### Selecting among crystals that contain aluminium by transverse speed of sound

Among 8 crystals that contain aluminium, one is sought whose transverse speed of sound is 3.78 km/s, within 0.04 km/s. Each candidate is calculated in turn, using PBE in VASP.

The table below lists the mean nearest-neighbour distance of each candidate. These values come from earlier calculations.

```
candidate            mean nearest-neighbour distance (Å)
GaAlN2 (R3m)                                        1.92
Al2Ga3InP3N3 (P31m)                                 2.10
Cs2Al2S3O (R-3m)                                    2.41
AlGa2InO6 (R3)                                      1.95
AlNi3C (Pm-3m)                                      2.04
LuAl3 (Cu3Au type)                                  2.96
Al2GaInN4 (Pm)                                      1.94
Al3SbP2 (P3m1)                                      2.43
```

For crystals that contain aluminium, a larger mean nearest-neighbour distance mostly goes with a lower transverse speed of sound. The search uses this as a guide.

The search begins with AlNi3C, which gives 3.39 km/s. This lies below the target. A crystal with a smaller mean nearest-neighbour distance is tried next: GaAlN2, at 1.92 Å. The result is 4.90 km/s. By a linear estimate, the target needs a mean nearest-neighbour distance of about 2.01 Å. Among the remaining crystals, AlGa2InO6 is closest (1.95 Å). It gives 3.78 km/s. So this crystal meets the target of 3.78 km/s. The search stops.